We search 12 crystals that contain zirconium for a shear modulus of 116 GPa, within 5 GPa, calculating one candidate after another with MACE-MPA-0 as implemented in MACE 0.3.16.

Each candidate's volume per atom has been calculated before, and the values are gathered here.

| candidate | structure | volume per atom (Å³) |
|---|---|---|
| Zr3HfV2N6 | P-3m1 | 11.3 |
| ZrTi3Pd4Sn4 | P-43m | 20.4 |
| Zr2Hf3CN4 | R3m | 12.0 |
| ZrTiSi2 | Cmmm | 16.4 |
| Zr2SiN4 | spinel | 11.9 |
| ZrVC2 | P4/mmm | 11.1 |
| ZrNb3C2N2 | Pm | 11.7 |
| Zr3Ti3CrN7 | Cm | 10.7 |
| ZrNbNi4Si4 | Cmmm | 13.3 |
| Ba2ZrTiS6 | Fm-3m | 24.0 |
| Ba2SrZr3O9 | P4/mmm | 15.2 |
| SrZrAl4Pd4 | P4mm | 18.7 |

Earlier results for crystals that contain zirconium show that those with a larger volume per atom mostly have a lower shear modulus, which helps guide the choice here.

1. The first candidate is ZrNb3C2N2, with a shear modulus of 87 GPa.
2. The value falls short, so we move to Zr3Ti3CrN7, with a smaller volume per atom of 10.7 Å³, and obtain 115 GPa.

That makes it the crystal the search was after, and it ends after two runs.